For InAs (zinc blende), the ionisation energy should reach 4.847 eV, give or take 0.008 eV. The setting varied is the thickness of a film with (110) faces, and each run uses PBE in Quantum ESPRESSO. Runs are available only at the following settings: 4.4, 8.8, 13.1 and 17.5 Å.

The first run, at 17.5 Å, gives 4.823 eV. The search started at one end of the range of settings. That first value was too low, so the search has to head the other way. Trying 8.8 Å gives 4.898 eV. The results at 8.8 Å and 17.5 Å bracket the target. A run at 13.1 Å, in between, gives 4.844 eV. This is close enough to 4.847 eV, so no further runs are needed.